This section follows a search for the pressure that brings the mean nearest-neighbour distance of MgZn3O4 (P3m1) to 1.9341 Å, with a tolerance of 0.0020 Å, based on MACE-MPA-0+D3(BJ) runs in MACE 0.3.16. Runs are available at 0, 3, 6, 9 and 12 GPa and at no other settings, which means the setting in question can only be one of these.

The first run, at 0 GPa, gives 1.9835 Å. It is known that pressure usually brings the atoms closer together. With the current value too high, this pointed the search toward 6 GPa, and the run there gave 1.9575 Å. A linear estimate from the last two results places the target near 11.4 GPa. The closest setting available is 12 GPa, where the value is 1.9351 Å. Since the value is within the tolerance, the search ends at this run, having used three runs in total.